On the thickness of a film with (100) faces required for a prescribed density of states near the Fermi level of TaMnSi4 (C2/m)

At which thickness of a film with (100) faces does the density of states near the Fermi level of TaMnSi4 (C2/m) attain 0.75 states/eV per atom, within a tolerance of 0.01 states/eV per atom? This question is addressed by PBE calculations in GPAW. The set of settings at which runs were possible comprises 3.9, 7.8, 11.7 and 15.6 Å and no others.

The first run, at 11.7 Å, gives 0.51 states/eV per atom. Because the value is too low and one run alone does not reveal which way to proceed, a second calculation at 15.6 Å is carried out. It returns 0.46 states/eV per atom. The direction proved wrong. A run at 7.8 Å, on the opposite side, gives 0.64 states/eV per atom. The last step went in the right direction but not far enough, so the next run is made further on, at 3.9 Å. It gives 0.75 states/eV per atom. This falls within the tolerance, and the search is accordingly concluded.

The following table summarises all runs in the order in which they were performed.

| thickness (Å) | DOS within 0.2 eV of the Fermi level (states/eV per atom) |
|---|---|
| 11.7 | 0.51 |
| 15.6 | 0.46 |
| 7.8 | 0.64 |
| 3.9 | 0.75 |